Goal: find, among 10 crystals of space group I-42d, one with a band gap of 3.4 eV (±0.2 eV). Each candidate is calculated in turn with PBEsol in ABINIT. All structures had been relaxed with PBE before these runs. The table gives the mean atomic mass, known beforehand for all candidates.

```
candidate	mean atomic mass (u)
HgCl2	90.50
ScInN2	46.95
CuInS2	60.62
GaCuS2	49.35
MgSiP2	28.58
GaInN2	53.14
ZnCl2	45.43
MgSiAs2	50.56
MgSiN2	20.10
SiO2	20.03
```

Earlier results for crystals of space group I-42d show that a higher mean atomic mass mostly goes with a smaller band gap, which guides the choice here.

1. Starting with MgSiAs2: 1.2 eV.
2. Fell short. Next, MgSiP2, whose mean atomic mass is lower at 28.58 u, gives 1.2 eV.
3. As the value fell short of the target, SiO2, whose mean atomic mass is lower at 20.03 u, was calculated next and gave 5.7 eV.
4. A linear estimate from the last two points gives a mean atomic mass of about 24.40 u. MgSiN2 (20.10 u) is nearest and gives 3.3 eV.

It matches 3.4 eV, which ends the search after four runs.